## Biaxial strain in the (001) plane and the maximum atomic spin moment of MnFeNi6 (P4/mmm)

The task is to find the biaxial strain in the (001) plane at which the maximum atomic spin moment of MnFeNi6 (P4/mmm) reaches 3.176 μB, within 0.005 μB. PBEsol calculations in VASP provide the answer. We can run calculations only at -3.6, -2.4, -1.2 and 0 %.

The first run, at 0 %, gives 3.211 μB. The search opens at the extreme end of the range, and the result there is too high. That leaves settings on one side only. We run −2.4 % next and obtain 3.143 μB. A linear estimate from the last two results points to roughly −1.2 %, so the next run goes to −1.2 %, the closest available setting, and returns 3.175 μB. That result meets the tolerance, and the search ends after three runs.